We used SIESTA 5.4.2 with WC to work out which biaxial strain in the (0001) plane gave SiC (P6_3mc) a band gap of 1.58 eV, allowing 0.02 eV either way. We did not relax the structures in these runs. That had been done beforehand with PBEsol. Only the settings 0, +1.5, +3 and +4.5 % are admissible for the calculations.

Our first try was at 0 %, which came out at 1.93 eV. That first run, at the outermost setting, gave a value that was too high. Nothing lay past it, so we went the other way to +1.5 %, and the result was 1.83 eV. We drew a straight line through the last two points, which hit the target near +5.3 %. We ran at +4.5 %, the closest setting we had, and got 1.59 eV. This was close enough to 1.58 eV, so no further runs were needed.